# Strain along [0001] under uniaxial stress needed for a given maximum zone-centre phonon frequency without LO shift in SiGe (P-3m1)

At which strain along [0001] under uniaxial stress does the maximum zone-centre phonon frequency without LO shift of SiGe (P-3m1) reach 498.57 cm⁻¹, within 2.00 cm⁻¹? Calculations with LDA in CP2K answer this. Calculations can be done for -4.5, -3, -1.5 and 0 % and for no other setting.

A run at 0 % comes first. It gives 484.25 cm⁻¹.

The first run at an extreme setting gave a value that was too low. This leaves settings on one side only. We therefore try −3 %. The result is 509.49 cm⁻¹.

The last two runs, joined by a straight line, hit the target near −1.7 %. The closest available setting is −1.5 %, which gives 497.30 cm⁻¹.

This is within the tolerance of the target, 498.57 cm⁻¹. The search ends here, after three runs.

All runs described above are listed here in order.

\begin{tabular}{lr}
\hline
strain (\%) & max. phonon at Γ, no LO shift (cm⁻¹) \\
\hline
0 & 484.25 \\
-3 & 509.49 \\
-1.5 & 497.30 \\
\hline
\end{tabular}